This section searches 14 crystals that contain gallium for a band gap of 3.326 eV, with a tolerance of 0.100 eV. The band gap is calculated for each candidate in turn, with r2SCAN in VASP. The geometries come from an earlier relaxation with PBEsol.

The mean atomic mass of each candidate is already known and is listed below:

| candidate | structure | mean atomic mass (u) |
|---|---|---|
| YSc3Ga3In2N9 | P31m | 43.8 |
| Y3Sc2GaN6 | Cm | 42.5 |
| GaAgSn | I4mm | 98.8 |
| AlGa2In3Sb3As3 | P31m | 91.7 |
| AlGaO3 | Pmn2_1 | 28.9 |
| Sc2GaN3 | P-3m1 | 33.6 |
| Sc3Al2GaN6 | Cm | 28.5 |
| NbGaO4 | P-4m2 | 37.8 |
| Ga2SbP | P-4m2 | 73.0 |
| Al2GaSb3 | I-4m2 | 81.5 |
| Ga2Pt9Sn | P-3m1 | 167.8 |
| AlGaBi2O6 | R3 | 61.1 |
| Al2Ga3InN6 | P3m1 | 38.5 |
| Al2GaN3 | Pmmn | 27.6 |

The choice is guided by a trend seen in earlier results for crystals that contain gallium: those with a higher mean atomic mass mostly show a smaller band gap.

First, Ga2SbP is calculated. Its band gap is 0.491 eV. Too low, so Al2GaN3 is tried next, with a lower mean atomic mass of 27.6 u. Its result is 3.325 eV. This is the crystal the search was looking for, found after two runs.